Which of 12 crystals of space group F-43m that contain oxygen has a bulk modulus of 101.0 GPa, within 3.0 GPa? To find out, the bulk modulus is calculated with PET-OMat-S in UPET 0.3.1, one candidate at a time.

What earlier calculations tell us about the volume per atom of the candidates is summarised in this table.

| candidate | volume per atom (Å³) |
|---|---|
| SrNiWPbO6 | 12.9 |
| Na4WMoO8 | 14.1 |
| TiSiO4 | 21.0 |
| BaSrTaAlO6 | 12.6 |
| MnGa4FeO8 | 11.2 |
| MgAl4CoO8 | 9.8 |
| FeNi4GeO8 | 10.4 |
| ZnCr4CoO8 | 10.9 |
| ZrSiO4 | 23.8 |
| BaSrVSbO6 | 13.5 |
| MgTi4CoO8 | 11.1 |
| HfSiO4 | 23.3 |

Among crystals of space group F-43m that contain oxygen, the volume per atom and the bulk modulus tend to move in opposite directions in earlier results, so a larger volume per atom points to a lower bulk modulus. This helps decide where to look.

The search starts with ZnCr4CoO8, which gives 170.6 GPa. The value lies above the target. A larger volume per atom is needed, and TiSiO4, with 21.0 Å³, gives 111.9 GPa. On a linear estimate from the last two results, the target lies at a volume per atom near 22.9 Å³. HfSiO4, with 23.3 Å³, is the closest of the remaining crystals and gives 107.7 GPa. That is too high, so the next candidate should have a larger volume per atom: ZrSiO4, with 23.8 Å³. It gives 103.1 GPa. That falls inside the tolerance, so this is the crystal the search set out to find.